We looked for the strain along [0001] under uniaxial stress that brings the Fermi velocity of YSc (WC type) to 2.69 ×10⁵ m/s, with a tolerance of 0.01 ×10⁵ m/s, using rSCAN in GPAW 26.7.0. The structures we used were relaxed beforehand with a different method, PBEsol. Only the settings -0.75, 0, +0.75 and +1.5 % were possible for the runs.

The first run, at +1.5 %, gives 2.60 ×10⁵ m/s.

The value from the first run, at the extreme setting, was too low. With only one direction left to go, we moved on to +0.75 %. This run gave 2.66 ×10⁵ m/s.

The last step went the right way but not far enough, so we went on to 0 %. It gives 2.73 ×10⁵ m/s.

In the end no setting worked. The settings 0 % and +0.75 % are neighbours, and 2.69 ×10⁵ m/s falls between their results, yet both miss the tolerance. The nearest is +0.75 %, giving 2.66 ×10⁵ m/s, and a linear interpolation puts the target at roughly +0.43 %.